**Which value of the pressure brings HfNbN2 (Imma) to the wanted volume per atom**

My goal was a volume per atom of 10.967 Å³ for HfNbN2 (Imma), within 0.020 Å³, by adjusting the pressure. I did the calculations in UPET at the PET-OMat-S level. Of all the settings, only 0, 2.5, 5 and 10 GPa are open to me for runs.

I began with 0 GPa, which gave 11.354 Å³.

The value so far was too high. Since pressure lowers the volume per atom, I knew which side to go to, and the next run at 5 GPa gave 11.153 Å³.

From a linear estimate based on the last two results, the target should lie near 9.6 GPa. I ran the closest available setting, 10 GPa, and got 10.977 Å³.

This is close enough to 10.967 Å³, and the search ended with that run.